Which of 8 crystals that contain gallium reaches a longitudinal speed of sound of 5.0 km/s, within 0.1 km/s, is settled by calculation. With HSEsol in the unnamed plane-wave code, the candidates are treated one at a time. The following table lists the known mean atomic mass of every candidate.

| candidate | structure | mean atomic mass (u) |
|---|---|---|
| GaCuSeS | Cc | 61.1 |
| Ga2Cu2SeS3 | C2 | 55.2 |
| ZnGa2CdCu2S6 | P1 | 53.1 |
| HfZn3AlGa2 | C2/m | 77.3 |
| HfZn3Ga3 | R-3m | 83.4 |
| ZnGaCuS3 | Cm | 49.1 |
| HfZn3Al2Ga | C2/m | 71.2 |
| Ga2Cu2Se3S | C2 | 66.9 |

The choice is guided by what earlier results show for crystals that contain gallium: a higher mean atomic mass usually comes with a lower longitudinal speed of sound. We begin with HfZn3AlGa2 and obtain 4.8 km/s. Since the value is too low, the next candidate is Ga2Cu2Se3S, with a lower mean atomic mass of 66.9 u. Its result is 4.8 km/s. The result lies below the target. We therefore turn to a crystal with a lower mean atomic mass, namely GaCuSeS (61.1 u), and obtain 5.0 km/s. Since the result is within the tolerance, the search has found its crystal.